**Finding the pressure that gives HfGeO3 (Amm2) a chosen volume per atom**

Our task is to find the pressure for which the volume per atom of HfGeO3 (Amm2) comes to 13.54 Å³, allowing a deviation of 0.04 Å³. The calculations are done with PBE in VASP 6.6.1. Keep in mind that the search is limited to the settings 0, 3, 6 and 9 GPa, because runs can only be carried out at these.

We begin at 0 GPa and obtain 14.13 Å³.

The result so far is too high. Since pressure lowers the volume per atom, the next setting should lie on the side that corrects this, so we ran 6 GPa, which gave 13.51 Å³.

The value is within the tolerance, which completes the search after two runs.